Target: a band gap of 1.6 eV for S (P3_121), to within 0.1 eV, by varying the share of S replaced by Se. Calculations were done with HSE06@PBE in GPAW. All structures were relaxed with PBE+D3(BJ) before these calculations. Calculations can only be run at the following settings: 0, 33.3, 66.7 and 100 %.

Starting at 0 %, we obtain 2.7 eV.

Starting from an extreme setting gave a value above the target. That leaves only the settings on one side, and 66.7 % comes next, at 1.6 eV. This is close enough to 1.6 eV, and the search ends after two runs.